**A target band gap among crystals of space group P312**

Question: which of 8 crystals of space group P312 has a band gap of 1.77 eV, within 0.20 eV? We calculate the band gap with LDA in FLEUR, one candidate at a time. Before these calculations, the structures had been relaxed with PBEsol. The table lists the known mean atomic mass of each candidate.

```
candidate  mean atomic mass (u)
CdMoSiO6                     37
Nb6CN2                       66
Nb6C2N                       66
Ta6CN2                      125
CaLiAlF6                     21
Ru6CN2                       72
LiZnAlF6                     24
SrBiSbO6                     57
```

Among crystals of space group P312, a higher mean atomic mass has mostly gone with a smaller band gap in earlier results, so the search uses that. We start with Nb6CN2, which gives 0.00 eV. The value falls short. A lower mean atomic mass should help, so CdMoSiO6, at 37 u. It gives 1.78 eV. That fits, so the search stops with this crystal after two runs.